# Finding the biaxial strain in the (001) plane at which GeBr4 (P-43m) reaches a target band gap

Calculations with LAK in VASP are used to find the biaxial strain in the (001) plane at which the band gap of GeBr4 (P-43m) equals 3.061 eV within 0.010 eV. The structures used here had earlier been relaxed with r2SCAN+D3(BJ). Only the settings 0, +1.5, +3 and +4.5 % are available for calculation, and no values in between can be run.

First, 0 %: the run gives 2.909 eV. Since the first run already used an end setting and fell short, the remaining candidates all lie on one side of it. Of these, +3 % was tried next and gave 3.033 eV. The last step went the right way but not far enough, so +4.5 % comes next. It gives 3.103 eV. Between the adjacent settings +3 % and +4.5 % the result crosses 3.061 eV, but neither lands within the tolerance, so no available setting fits. The nearest result is 3.033 eV, from +3 %. A straight line through both results meets the target at roughly +3.6 %.